### Determining the biaxial strain in the (001) plane that yields a target density in TiO2 (P4_2/mnm)

This section seeks the biaxial strain in the (001) plane for which TiO2 (P4_2/mnm) attains a density of 4.039 g/cm³, allowing a deviation of 0.006 g/cm³. The density is calculated with revPBE using the unnamed plane-wave code. Runs were possible at -1, -0.5, 0, +0.5 and +1 % only, and the discussion below is confined to these settings.

A first run is made at 0 %, yielding 4.078 g/cm³. At +0.5 %, the calculation gives 4.049 g/cm³. This setting was selected because the preceding value was too high and because stretching a crystal usually lowers its density. The value moved towards the target but did not reach it. A calculation further along, at +1 %, gives 4.021 g/cm³. Although the target of 4.039 g/cm³ falls between the results obtained for +0.5 % and +1 %, which are neighbouring settings, neither result lies within the tolerance. Of the two, +0.5 % comes closest, giving 4.049 g/cm³. A straight line drawn between the two results would meet the target at roughly +0.68 %.